The minimum direct gap of AlGa3B2N6 (Cm) as a function of the pressure

Using r2SCAN in VASP 6.6.1, we seek the pressure for which the minimum direct gap of AlGa3B2N6 (Cm) comes to 3.32 eV, allowing a tolerance of 0.01 eV. Runs were possible at 0, 2.5, 5 and 10 GPa and at no other settings, which limits the question to these points.

A first calculation at 0 GPa gives 3.23 eV.

With the first run at a limit of the range and its value too low, the search could move in one direction only. It turned next to 5 GPa, and the result was 3.32 eV.

The value is therefore acceptable, and the search concludes after two runs in total.